My aim in this section is to find the pressure at which GaCuSeO (P3m1) attains a change in volume per atom of -9.77 %, to within 0.30 %. The calculations were done with PBEsol, using VASP 6.6.1. The available data are limited to the settings 2.5, 5, 7.5 and 10 GPa.

At 5 GPa, the starting point, the result is -5.53 %. Being above the target, this result calls for a second run to establish the direction. At 10 GPa I obtain -9.69 %. This lies within the tolerance of the target, so I end the search here, after two runs.